Finding a crystal with the wanted effective electron mass among crystals of 5 elements

I looked for a crystal among 10 crystals of 5 elements with an effective electron mass of 0.934 mₑ, give or take 0.010 mₑ. Each candidate was calculated in turn with PBEsol in VASP 6.6.1. Earlier calculations already give the band gap for all candidates. Here they are:

| candidate | structure | band gap (eV) |
|---|---|---|
| Al5Ga2InSb2As6 | Pm | 0.6 |
| Mg5Cd6HgTe6S6 | P31m | 0.4 |
| K2NaTaNb2O9 | Pm | 1.9 |
| Y4Sc2GaInN8 | Cm | 0.7 |
| BaSr3Zr2Sn2O12 | I4mm | 2.6 |
| BaSrCaWO6 | I-4 | 3.0 |
| Al8Ga2Sb5AsP4 | C2 | 0.7 |
| Hf3Si2GeSn2O16 | Pmm2 | 2.2 |
| ZrSiGeSnO8 | I-4m2 | 2.9 |
| CaLi4Ta4PbO14 | Cmmm | 2.1 |

The choice follows a trend seen earlier among crystals of 5 elements, where a larger band gap mostly goes with a larger effective electron mass.

I began with Mg5Cd6HgTe6S6 and got 0.136 mₑ.

Since the result is below the target, I picked BaSrCaWO6, with a larger band gap of 3.0 eV. Its result is 0.939 mₑ.

This is the crystal I was looking for, so the search ends here.